# Search over biaxial strain in the (10-10) plane for a target minimum direct gap in Zn2Cd5Se6S (R3m)

At which biaxial strain in the (10-10) plane does the minimum direct gap of Zn2Cd5Se6S (R3m) come to 0.204 eV, within 0.020 eV? This is determined by calculations with PBEsol in the unnamed code. The search is confined to 0, +1.5, +3 and +4.5 %, since runs are possible at these settings only.

Run 1 at 0 %: 0.558 eV. Setting +3 % was chosen next. The first run, at the end of the available range, had given a value above the target, which leaves only settings on one side. The run with +3 % gives 0.315 eV. A straight line through the last two runs reaches the target at about +4.4 %. The nearest available setting, +4.5 %, gives 0.212 eV. That meets the target of 0.204 eV within the set tolerance, so no further runs are needed.